We look for an elastic constant C12 of 80 GPa, within 7 GPa, among 13 crystals that contain copper, calculating one candidate at a time with r2SCAN in the unnamed plane-wave code.

Here is the formation energy of each candidate, as found in earlier calculations.

| candidate | formation energy (eV/atom) |
|---|---|
| GaCd2CuS4 (I-42m) | -0.754 |
| CuAgRu (P3m1) | 0.353 |
| CuAuSn2 (P-3m1) | -0.081 |
| Ta2CuW (P4/mmm) | 0.038 |
| ZnCu2Ag (Heusler) | 0.043 |
| CuIr3 (P-6m2) | 0.108 |
| YCuO2 (R-3m) | -2.601 |
| Al3CuP2Se2 (P-4m2) | -0.745 |
| ErYCu2 (Heusler) | -0.353 |
| Cu3N (ReO3 type) | 0.237 |
| ZnCu2SiSe4 (I-4) | -0.492 |
| CaCu2S2 (I4/mmm) | -1.006 |
| Ga2CuAgSe4 (I-4) | -0.547 |

Earlier results for crystals that contain copper show that those with a higher formation energy mostly have a higher elastic constant C12. We use this to guide the choice.

The calculation for Ga2CuAgSe4, the first candidate, gives 53 GPa. The result is below the target, so we move to a higher formation energy. The crystal ErYCu2, at -0.353 eV/atom, gives 51 GPa. The result for ErYCu2 moved away from the target, against the rule of thumb, so formation energy is not all that counts. We continue the search. Since the value is too low, the next candidate has a higher formation energy: ZnCu2Ag with 0.043 eV/atom, giving 131 GPa. A linear estimate from the last two results points to a formation energy near -0.209 eV/atom. The closest remaining candidate is CuAuSn2, at -0.081 eV/atom, which gives 79 GPa. This crystal meets the target within the tolerance, and the search ends after four runs.